### Screening of point defects in crystals that contain nitrogen for a specified change in volume per atom

This memo sets out a search among 8 point defects in crystals that contain nitrogen for a change in volume per atom of 2.504 % within 0.300 %, calculating one candidate at a time with revPBE in GPAW.

Values of distance to the site's neighbours from earlier calculations are available for all candidates and are given here.

```
candidate,crystal structure,defect,mean distance to neighbours (Å)
Ta3Mo3N4,P4mm,25% P,2.632
Ti4AlN3,P6_3/mmc,16.7% As,2.718
ScAl3N4,Pm-3m,25% O,2.152
AlBN2,P3m1,"25% C, −1% biaxial strain in the (0001) plane",1.821
TaMo3N4,P-6m2,25% C,2.212
TiMoN2,P-6m2,"25% C, +0.8% biaxial strain in the (0001) plane",2.175
Ti3CN2,P-3m1,25% B,2.244
H4NF,P6_3mc,12.5% O,1.193
```

Among point defects in crystals that contain nitrogen, a larger distance to the site's neighbours has generally gone with a larger change in volume per atom in earlier results, and the search is steered accordingly. Starting with Ta3Mo3N4 with 25% P, the change in volume per atom comes out at 11.055 %. Since the value is too high, the search moves to a smaller distance to the site's neighbours and takes H4NF with 12.5% O (1.193 Å), which yields 2.663 %. This is the crystal sought, and the search ends after two runs.